The aim is an electron affinity of 3.17 eV, within 0.10 eV, among 9 films with (110) faces. Each candidate gets its own r2SCAN calculation in VASP 6.6.1.

Band gaps for each candidate, from earlier calculations:

```
candidate,crystal structure,film,band gap (eV)
SnO2(110),rutile,10.1 Å,1.247
BAs(110),zinc blende,16.9 Å,0.550
ZrTiO4(110),C2/m,3.7 Å,4.251
TiSnS4(110),Imma,10.0 Å,1.151
Ba2CaMoO6(110),Fm-3m,5.9 Å,2.881
MgZn4O5(110),I4/mmm,6.4 Å,1.639
LiCl(110),rock salt,5.4 Å,5.370
YPO4(110),I4_1/amd,12.2 Å,5.536
Ba2YNbO6(110),Fm-3m,12.0 Å,2.950
```

Among films with (110) faces, a larger band gap has mostly gone with a smaller electron affinity in earlier results, so the choice is made with that in mind.

1. First candidate: BAs(110), with an electron affinity of 4.72 eV.
2. The result lies above the target, so the search moves to a larger band gap. Ba2CaMoO6(110), at 2.881 eV, gives 2.03 eV.
3. The linear estimate from the last two results is a band gap of about 1.893 eV. Of the crystals left, MgZn4O5(110), at 1.639 eV, is nearest, and it gives 3.43 eV.

Result of this search: none. From the three runs and the rule that steered them, the wanted crystal should have a band gap of at least 1.639 eV and at most 2.881 eV. Checking the untried candidates turned up none in that range. Of the results obtained, the closest was MgZn4O5(110)'s, 3.43 eV.